The task is to find a biaxial strain in the (10-10) plane for GaInCd2O5 (P6_3/mmc). At that biaxial strain in the (10-10) plane, the density should be 6.31 g/cm³, within 0.01 g/cm³. Calculations with PBE in VASP 6.6.1 answer this. The settings at which a calculation may be performed are restricted to -0.8, 0, +0.8 and +1.6 %.

The search begins at -0.8 %. There the value is 6.42 g/cm³. So far the result was too high. It is known that stretching a crystal usually lowers its density. That pointed to 0 % as the next setting. The run gave 6.38 g/cm³. Draw a straight line through the last two results. It meets the target near +1.40 %. The closest setting is +1.6 %, which gives 6.31 g/cm³. The result 6.31 g/cm³ at +1.6 % is close enough to 6.31 g/cm³. It took three runs to get there.